Finding the strain along [1-100] under uniaxial stress that gives ZrN (NiAs type) the wanted volume per atom

Calculations with VASP at the PBE level are employed to determine the strain along [1-100] under uniaxial stress at which the volume per atom of ZrN (NiAs type) equals 11.934 Å³ within 0.010 Å³. In practice this question can only be addressed at -3, -2, -1 and 0 %, since these are the only settings at which runs are possible.

The first run, at 0 %, gives 12.136 Å³. The result so far was too high, and since stretching a crystal usually gives it more volume, the next run used -2 %, which gave 12.002 Å³. Linear estimation from the two most recent results places the target near -3.0 %. The closest setting on offer is -3 %, where the result is 11.937 Å³. This value is within the tolerance of the target, so no further runs were needed, and the search was complete after three runs.